The task is to find the biaxial strain in the (001) plane at which the in-plane stress of Zr3Hf3O2 (C2) reaches −4.38 GPa, within 0.60 GPa. PBEsol calculations in VASP 6.6.1 provide the answer. The setup permits calculations at -2, -1, +1 and +2 % and at no other settings.

Starting at −2 %, the result is −5.66 GPa. The current result is too low, and more stretching needs more tensile stress. The search therefore tries +1 % next and obtains 2.72 GPa. With the target bracketed by −2 % and +1 %, the next setting is −1 %. It returns −2.81 GPa. The available settings do not include one that hits the target. Settings −2 % and −1 % are adjacent and their results enclose −4.38 GPa, but both miss the tolerance. Setting −2 % gives the closer value, −5.66 GPa. A straight line through the two results crosses the target at about −1.6 %.